The aim was to find which of 15 crystals of space group Pmm2 had an effective electron mass of 0.13 mₑ, within 0.02 mₑ. The effective electron mass was calculated for one candidate at a time with PBEsol in VASP 6.6.1.

Before the search, the minimum direct gap of each candidate was already known from earlier calculations:

```
candidate     minimum direct gap (eV)
KLiTa2O6                        2.243
AlGa5As6                        0.632
Ga4As3P                         0.729
Pb2SbPO6                        0.840
Cs2Pb2Br3Cl3                    1.690
RbLiTa2O6                       2.249
Al5InSb2As4                     0.570
Hf3SnO8                         2.803
LaNbPb2O6                       1.986
Zr3SiO8                         2.676
NaLiTa2O6                       2.271
Zr2SnPbO6                       1.729
CsGeI2Cl                        0.671
Ti2SnPb3O9                      1.989
LiHf2AlO6                       2.631
```

For crystals of space group Pmm2, earlier results indicated that the effective electron mass is mostly larger where the minimum direct gap is larger. This was used to pick candidates.

1. First, Cs2Pb2Br3Cl3 was calculated, giving 0.32 mₑ.
2. Being too high, this pointed to a crystal with a smaller minimum direct gap. The choice was Pb2SbPO6, with 0.840 eV, and it gave 0.36 mₑ.
3. Pb2SbPO6 did not follow the rule of thumb, and its result lay further from the target. The minimum direct gap was thus not all that counted, and the search went on. Since the value was too high, Al5InSb2As4 was calculated next, as its minimum direct gap of 0.570 eV was smaller. The result was 0.12 mₑ.

With this, the crystal matching 0.13 mₑ had been found, after three runs.